Selecting among crystals of space group P6_3mc by minimum direct gap

Which of 13 crystals of space group P6_3mc has a minimum direct gap of 1.480 eV, within 0.100 eV? The candidates were calculated one at a time with LDA in SIESTA to answer this. The crystal structures used here had been relaxed beforehand with PBEsol. The mean atomic mass, already known for each candidate, is listed in the following table.

| candidate | mean atomic mass (u) |
|---|---|
| BaNiO3 | 48.8 |
| TiCO4 | 20.6 |
| SiGe | 50.4 |
| NaTlO | 81.1 |
| TiSnO4 | 38.4 |
| MgS | 28.2 |
| Al2BN3 | 17.8 |
| CdS | 72.2 |
| ZnS | 48.7 |
| ZnTe | 96.5 |
| In2BN3 | 47.1 |
| Zn3HgTe4 | 113.4 |
| Sc2BN3 | 23.8 |

The choice of candidates was guided by a trend seen earlier for crystals of space group P6_3mc: where the mean atomic mass is higher, the minimum direct gap is mostly smaller. Starting with Zn3HgTe4, the calculation yields 0.739 eV. The value is too low, which points to a crystal with a lower mean atomic mass, and ZnTe, whose mean atomic mass is 96.5 u, yields 1.309 eV. From a straight line through the last two results, the target should lie at a mean atomic mass of about 91.4 u. Among the remaining crystals, NaTlO, at 81.1 u, is closest and gives 1.496 eV. That matches 1.480 eV within the tolerance, so this crystal is the one being looked for.